**Selecting from single layers by minimum direct gap**

Using VASP with HSE06+D3, we go through 10 single layers, one at a time, to find a minimum direct gap of 2.240 eV within 0.100 eV.

For each candidate, the mean nearest-neighbour distance is known from earlier calculations and appears below.

```
candidate  mean nearest-neighbour distance (Å)
V2Pd3S8                                 2.1587
InSiTe3                                 2.5622
InS                                     2.5183
FeSn2C6N6                               1.3433
SiBiTe3                                 2.5988
MgCl2                                   2.5012
InGeTe3                                 2.6257
Mo4Se7S                                 2.4650
PdPt3S8                                 2.3692
SiSbTe3                                 2.5834
```

We let earlier results for single layers guide the choice. In those, the ones with a larger mean nearest-neighbour distance mostly have a smaller minimum direct gap.

We start with V2Pd3S8, whose minimum direct gap comes out as 2.793 eV.

With the result above the target, the next choice is PdPt3S8, which has a larger mean nearest-neighbour distance of 2.3692 Å. Its result is 2.223 eV.

This crystal is the one we were looking for, and the search stops here.